**Reaching a chosen band gap in Mg3ZnO4 (R3m) by adjusting biaxial strain in the (0001) plane**

We want to find the biaxial strain in the (0001) plane at which Mg3ZnO4 (R3m) attains a band gap of 2.33 eV, to within 0.01 eV. This is done with a series of calculations using PBE in VASP 6.6.1. A run is possible at each of -1, 0, +1 and +2 %, and these are the only settings we can use.

The search opens with a run at -1 %, and the result is 2.36 eV. The first run already used a setting at one end of the available range, and its value came out too high. Only settings on one side of it are therefore left to try, so the search moves on to +1 %, which gives 2.28 eV.

From the last two points, a straight line hits the target at about -0.3 %. Running at 0 %, as close as the settings allow, yields 2.32 eV. With this result inside the tolerance, the search stops, having taken three runs in total.